Finding the strain along [010] under uniaxial stress that gives CoWSi (Amm2) a chosen density

What strain along [010] under uniaxial stress brings the density of CoWSi (Amm2) to 12.403 g/cm³? We accept anything within 0.010 g/cm³ and find it with PET-OMAD-S calculations in UPET. The settings we can run are -1.6, -0.8, 0, +0.8 and +1.6 %, and those are the only ones available to us.

We begin at 0 %, which gives 12.456 g/cm³. The value so far is too high. We know that stretching a crystal usually lowers its density, so the next setting should be on the side this points to. That is +1.6 %, and it gives 12.357 g/cm³. Putting a straight line through the last two results puts the target at roughly +0.86 %. The closest setting is +0.8 %, and there we get 12.406 g/cm³. That is within the tolerance of the target, so the search ends here.